The maximum gap near the Fermi level across point defects in crystals that contain gallium and how to hit a target

Which of 13 point defects in crystals that contain gallium has a maximum gap near the Fermi level of 1.71 eV, within 0.07 eV? We calculate the maximum gap near the Fermi level for one candidate at a time with r2SCAN in the unnamed code.

The distance to the site's neighbours of every candidate is already known from earlier calculations. The table below collects these values.

```
candidate   crystal structure                      defect  mean distance to neighbours (Å)
AlGa3P4                 P-4m2   C-doped, cell of 32 atoms                             2.03
Ga2HgSe4                  I-4  Br-doped, cell of 35 atoms                             2.77
Al3Ga2InP6                 Cm  Sn-doped, cell of 36 atoms                             2.52
Sc2GaInO6                  R3  Cd-doped, cell of 40 atoms                             2.23
Ca2Ga2O5                 Ima2   P-doped, cell of 36 atoms                             2.32
GaIn3P4                  Amm2                      25% Se                             2.66
Ga2Ag2TeS3                 C2  Sn-doped, cell of 32 atoms                             2.65
AlGa2In3P6                 Cm   C-doped, cell of 36 atoms                             2.16
AlGa5N6                    R3                     8.33% O                             2.01
Al4Ga3P7                  R3m  Cd-doped, cell of 42 atoms                             2.52
Ga2O3                    C2/m   N-doped, cell of 30 atoms                             1.94
GaIn2AsP2                  Cc                    8.33% Sn                             2.62
YGa2N3                   P3m1  Mn-doped, cell of 24 atoms                             2.02
```

Among point defects in crystals that contain gallium, earlier results indicate that the distance to the site's neighbours and the maximum gap near the Fermi level tend to move in opposite directions. This is used to guide the choice. Starting with GaIn2AsP2 with 8.33% Sn, the calculation gives 0.78 eV. The last result is too low, which points to a crystal with a smaller distance to the site's neighbours. For P-doped Ca2Ga2O5, with 2.32 Å, we get 1.08 eV. The value falls short, so we move to C-doped AlGa2In3P6, with a smaller distance to the site's neighbours of 2.16 Å, and obtain 1.43 eV. From a linear estimate based on the last two results, the target lies at a distance to the site's neighbours of about 2.03 Å. Among those left, C-doped AlGa3P4 is nearest (2.03 Å) and gives 1.73 eV. That settles it: this is the crystal the search set out to find.